The task is to find the strain along [111] under uniaxial stress at which BaVO3 (cubic perovskite) has a density of 6.74 g/cm³, within 0.01 g/cm³, using PBEsol in VASP 6.6.1. Calculations are available only at the following settings: -3, -1.5, 0, +1.5 and +3 %.

Starting at +1.5 %, the value comes out as 6.57 g/cm³.

The value so far is too low. Since stretching a crystal usually lowers its density, the next run uses 0 %, which gives 6.62 g/cm³.

A straight line through the last two runs reaches the target at about -3.6 %. The nearest available setting, -3 %, gives 6.74 g/cm³.

This meets the target of 6.74 g/cm³: -3 % gives 6.74 g/cm³, after three runs.